# Screening crystals that contain palladium by longitudinal speed of sound

Which of 12 crystals that contain palladium has a longitudinal speed of sound of 4.76 km/s, to within 0.04 km/s? The longitudinal speed of sound is calculated with PET-OMat-S in UPET, one candidate at a time. The candidates, with their known mean atomic mass:

```
candidate	mean atomic mass (u)
Zr4NiPd3Sn4 (P-43m)	101.5
AlPd3 (I4/mcm)	86.6
Fe2Ni2PdPt3 (Pmm2)	115.1
Pd2Pt3RuSi3 (Amm2)	109.3
Mn3NiPdPt (Pmm2)	87.5
YPdC2 (Amm2)	54.8
HfPdGe (half-Heusler)	119.2
Fe2Pd3Pt3 (P4mm)	127.0
CoPdPtW (Pmmm)	136.1
NiPdSiGe (Pmn2_1)	66.5
Co2PdRuGe4 (Pm)	77.0
PdPb (NiAs type)	156.8
```

Among crystals that contain palladium, a higher mean atomic mass has mostly gone with a lower longitudinal speed of sound in earlier results. The search uses this as a guide, within crystals that contain palladium.

For Fe2Ni2PdPt3, the first candidate, the longitudinal speed of sound is 4.22 km/s. The result falls short. Choosing a lower mean atomic mass leads to Mn3NiPdPt (87.5 u), which gives 4.11 km/s. Mn3NiPdPt does not follow the guide: its result is further off. Mean atomic mass alone does not decide the matter, and the search continues. Since the value is too low, YPdC2 is chosen for its lower mean atomic mass of 54.8 u. Its result is 5.63 km/s. On a linear estimate the target needs a mean atomic mass of about 73.5 u. Among the remaining candidates, Co2PdRuGe4 is closest at 77.0 u. Its result is 5.14 km/s. Since the value is too high, AlPd3 is chosen for its higher mean atomic mass of 86.6 u. Its result is 4.74 km/s. The crystal matches the target of 4.76 km/s, so no further crystals need checking.